For Zr2Br5Cl3 (P1), we seek the biaxial strain in the (010) plane at which the minimum direct gap equals 2.850 eV within 0.006 eV, using PBE+D3(BJ) calculations in VASP. For reference, the available settings are -2.4, -1.2, 0, +1.2 and +2.4 %, and no others.

The first run, at -1.2 %, gives 2.779 eV. Since the result is too low and the direction is not yet known, the next run is at +1.2 %. It yields 2.854 eV. This lies within the tolerance, so the search ends after two runs.